The question is which pressure gives LaAgO2 (P6_3/mmc) a density of 6.5 g/cm³, to within 0.1 g/cm³, and it is answered by LDA calculations in CP2K 2026.2. Here the available settings are 0, 5, 10 and 20 GPa, and results exist for no others.

The first run, at 0 GPa, gives 6.2 g/cm³. The result up to now is too low. It is known that pressure raises the density, so the setting should be changed in that sense, and we therefore try 5 GPa, obtaining 6.4 g/cm³. With this result inside the tolerance, the search is finished.